The transverse speed of sound of C (diamond) is to reach 12.35 km/s, within 0.02 km/s, by choice of the biaxial strain in the (001) plane. Runs use PBEsol in Quantum ESPRESSO. Runs are possible only at the following settings: -3, -1.5, 0, +1.5 and +3 %.

A first run at 0 % yields 12.20 km/s. Too low, with no direction known from one run. A second run at +1.5 % yields 12.07 km/s. Taking the last two runs as a straight line, the target falls at about −1.7 %. The closest setting available, −1.5 %, yields 12.31 km/s. The step moved toward the target but fell short. At −3 % the result is 12.41 km/s. The search ends without a match. The results for −3 % and −1.5 %, which are neighbours, bracket 12.35 km/s, yet both fall outside the tolerance. The closest is −1.5 % at 12.31 km/s, and linear interpolation puts the target near −2.1 %.